**Tuning the volume per atom of MnFeCo3Pd3 (P2/m) by biaxial strain in the (010) plane**

We searched for the biaxial strain in the (010) plane that brings the volume per atom of MnFeCo3Pd3 (P2/m) to 13.35 Å³ within 0.02 Å³, calculating each setting with PET-OMat-S in UPET 0.3.1. The available runs are restricted to 0, +1.5, +3 and +4.5 %, and intermediate settings were not computed.

Starting at 0 %, we obtain 13.14 Å³.

The value so far is too low, and since stretching a crystal usually gives it more volume, the next run moved to +1.5 %, which gave 13.26 Å³.

A straight line through the last two runs reaches the target at about +2.6 %. The nearest available setting is +3 %, which gives 13.36 Å³.

The target, 13.35 Å³, is thus reached within the tolerance after three runs, and the search ends.